This memo describes a search among 10 crystals of space group P4/mmm for one with a longitudinal speed of sound of 5.65 km/s, within 0.10 km/s. Candidates are calculated one by one with r2SCAN in the unnamed plane-wave code. Each candidate is listed below together with its known mean atomic mass.

```
candidate    mean atomic mass (u)
Cu2RuMo                     81.03
Ti2AlCu                     46.57
Al6Ni3PtRu2                 61.27
TaAlPt2                    149.52
TiTaW2                     149.12
HfTi3C4                     46.27
Mg2AsH                      31.13
TaWGe4                     109.22
ScInN2                      46.95
CuIr                       127.88
```

For crystals of space group P4/mmm, earlier results indicate that the longitudinal speed of sound is mostly lower where the mean atomic mass is higher. This trend is used to select the next candidate.

The initial candidate is HfTi3C4, which gives 8.43 km/s.

With the result too high, a candidate with a higher mean atomic mass is selected, namely TiTaW2 at 149.12 u. It yields 4.57 km/s.

Using a linear estimate from the last two results, the target corresponds to a mean atomic mass of about 120.34 u. CuIr is closest with 127.88 u, and its calculation yields 4.65 km/s.

With the result too low, a candidate with a lower mean atomic mass is selected, namely Cu2RuMo at 81.03 u. It yields 5.62 km/s.

This crystal meets the target of 5.65 km/s within the tolerance and is the one sought.